AuPd3 (Cu3Au type): the biaxial strain in the (110) plane required for a given in-plane stress

The biaxial strain in the (110) plane at which the in-plane stress of AuPd3 (Cu3Au type) reaches 4.83 GPa, within 0.50 GPa, was determined by calculations with PET-OMAD-S in UPET. Only -2, -1, +1 and +2 % are available as settings for these runs.

A value of -2.15 GPa was obtained from the first run, at -1 %. Because the result so far was too low and more stretching needs more tensile stress, +1 % was chosen next. It gave 2.24 GPa. From a straight line through the last two runs, the target is expected at about +2.2 %. The closest available setting is +2 %, and it gave 4.69 GPa. This agrees with the target of 4.83 GPa within the tolerance. In total, three runs were made.